Screening films with (0001) faces for a target surface energy

Which of 10 films with (0001) faces has a surface energy of 0.49 J/m², within 0.10 J/m²? We calculate the surface energy one candidate at a time with WC in SIESTA 5.4.2. Earlier calculations give the mean nearest-neighbour distance of each candidate:

| candidate | crystal structure | film | mean nearest-neighbour distance (Å) |
|---|---|---|---|
| CoNi2(0001) | P-3m1 | 18.0 Å | 2.431 |
| Fe3Ni2(0001) | R-3m | 8.1 Å | 2.322 |
| Ag3Sn(0001) | P6_3/mmc | 4.7 Å | 2.949 |
| Pb(0001) | hcp | 8.8 Å | 3.502 |
| Li3Ag(0001) | P6_3/mmc | 9.3 Å | 2.743 |
| In2O3(0001) | R-3c | 4.9 Å | 2.052 |
| Ti2O3(0001) | R-3c | 9.3 Å | 1.925 |
| Ga2Se3(0001) | R-3c | 8.8 Å | 2.580 |
| Rh2O3(0001) | R-3c | 4.7 Å | 1.947 |
| Si3N4(0001) | P6_3/m | 4.4 Å | 1.682 |

Prior data on films with (0001) faces link a larger mean nearest-neighbour distance with a lower surface energy in most cases. This relation directs the search.

The first candidate is Si3N4(0001), with a surface energy of 3.14 J/m². Since the value lies above the target, we choose Li3Ag(0001), a crystal with a larger mean nearest-neighbour distance (2.743 Å). It returns 0.76 J/m². Linear estimation gives a mean nearest-neighbour distance of about 2.863 Å for the target. Among the candidates left, Ag3Sn(0001) lies nearest at 2.949 Å, and its result is 0.91 J/m². Against expectation, the value for Ag3Sn(0001) moved away from the target, showing that mean nearest-neighbour distance is not all that counts. To lower the result, the search moves to a larger mean nearest-neighbour distance with Pb(0001) (3.502 Å), which gives 0.49 J/m². The search concludes with this crystal, which matches the target.